We want the effective hole mass of Sc4N3F3 (C2) to come to 2.09 mₑ, within 0.05 mₑ, and ask which strain along [100] under uniaxial stress achieves this. The answer comes from PBEsol calculations in Quantum ESPRESSO 7.5. The choice is restricted to -2, -1, 0, +1 and +2 %, since these are the only settings at which a run can be made.

The search opens with a run at 0 %, which gives 2.51 mₑ.

We are above the target, and one run cannot show the way. A second run, at -2 %, gives 3.08 mₑ.

The result moved the wrong way, so the next run is at +1 %, in the opposite direction. It gives 2.29 mₑ.

The last two points, joined by a straight line, reach the target at about +1.8 %. At +2 %, the nearest setting, the result is 2.08 mₑ.

This meets the tolerance, and no further runs are needed.